In this exercise, the biaxial strain in the (10-10) plane is varied until the volume per atom of In2AsP (R3m) equals 26.27 Å³ within 0.08 Å³. The values are calculated with PBEsol using VASP. The search is restricted to the settings at which runs can be performed, namely -1.5, 0, +1.5 and +3 %.

A first calculation at 0 % gives a value of 26.79 Å³.

As the value found so far is too high and stretching a crystal usually gives it more volume, the search continues with -1.5 %. The result at this setting is 26.30 Å³. The result therefore meets the target within the tolerance. In total, two runs were needed.